The effective electron mass of 10 crystals of two elements is calculated one candidate after another with GLLB-SC in GPAW, until one is within 0.030 mₑ of 0.784 mₑ. The calculations used crystal structures relaxed with r2SCAN. From earlier calculations, the band gap of each candidate is known. The values are given in the following table.

```
candidate  structure  band gap (eV)
SnS2           I-42d          3.578
K3Bi           Fm-3m          1.856
ZnTe            P3m1          1.961
CsF        rock salt         10.490
NaF        rock salt         12.524
SrO2          I4/mmm          5.571
SiGe        wurtzite          0.792
GeO2          C222_1          6.529
Sn3N4           P31c          1.429
CdTe        wurtzite          1.378
```

Earlier results for crystals of two elements show that those with a larger band gap mostly have a larger effective electron mass. This was used to guide the choice.

The search begins with SrO2, which gives 1.188 mₑ. The result is too high, so a crystal with a smaller band gap is chosen next: CdTe, with 1.378 eV. It gives 0.084 mₑ. From the last two results, a linear estimate gives roughly 4.037 eV for the band gap. The candidate left that comes nearest is SnS2 (3.578 eV). It gives 0.417 mₑ. Based on the results and the rule used to guide the search, the crystal sought should have a band gap between 3.578 eV and 5.571 eV. None of the remaining candidates falls within these limits, so the search was stopped. The nearest value came from SnS2 (0.417 mₑ).